ZnSiN2 (R-3m): adjusting biaxial strain in the (0001) plane to reach a chosen electronic permittivity

This section searches for the biaxial strain in the (0001) plane that brings the electronic permittivity of ZnSiN2 (R-3m) to 6.762, within 0.008. All runs use PBE in VASP. Only the settings -3, -2, -1 and 0 % are open to us for calculations.

The first run, at 0 %, gives 6.892. I start at one end of the range, and the result is too high. This leaves settings on one side only. With -1 %, the value becomes 6.820. From a linear estimate based on the last two runs, we expect the target near -1.8 %. We run at -2 %, the closest available setting, and obtain 6.766. This meets the target of 6.762 within the tolerance, and the search finishes after three runs.

Here are all the runs described above, listed from first to last:

```json
[
  {"strain (%)": 0, "electronic relative permittivity": 6.892},
  {"strain (%)": -1, "electronic relative permittivity": 6.820},
  {"strain (%)": -2, "electronic relative permittivity": 6.766}
]
```